Goal: find the biaxial strain in the (10-10) plane at which AlIn3N4 (R3m) has a density of 6.45 g/cm³, within 0.01 g/cm³. We use PBEsol calculations in VASP 6.6.1. The data set covers -3, -2, -1 and 0 % and no other settings.

We start at 0 %. This gives 6.24 g/cm³.

The last value was too low. It is known that stretching a crystal usually lowers its density. The next run therefore uses −1 %, and the result is 6.31 g/cm³.

The last two runs give a linear estimate of about −3.0 %. The next run is at −3 %, the nearest available setting. It gives 6.46 g/cm³.

This is within the tolerance. The search ends here.